Target: a band gap of 1.836 eV, within 0.070 eV, among 11 crystals with the zinc-blende structure. Calculations run one candidate at a time, with AM05 in Elk 10.4.9. Before these runs, all structures were relaxed using r2SCAN.

The mean atomic mass is already known for every candidate and is listed below.

```
candidate  mean atomic mass (u)
SiSn                       73.4
SiGe                       50.4
CdSe                       95.7
AlSb                       74.4
CuI                        95.2
AlAs                       51.0
GaN                        41.9
ZnS                        48.7
InN                        64.4
CuBr                       71.7
InSb                      118.3
```

Among crystals with the zinc-blende structure, a higher mean atomic mass has mostly gone with a smaller band gap in earlier results, so that guides which candidate to try.

Starting with CuI: 1.168 eV. Since the value is too low, SiSn is tried next for its lower mean atomic mass of 73.4 u. It gives 0.495 eV. SiSn breaks the rule of thumb: its result lies further from the target. The mean atomic mass does not settle everything, and the search continues. Since the value is too low, GaN is tried next for its lower mean atomic mass of 41.9 u. It gives 1.806 eV. Close enough to 1.836 eV, so this crystal is the one looked for.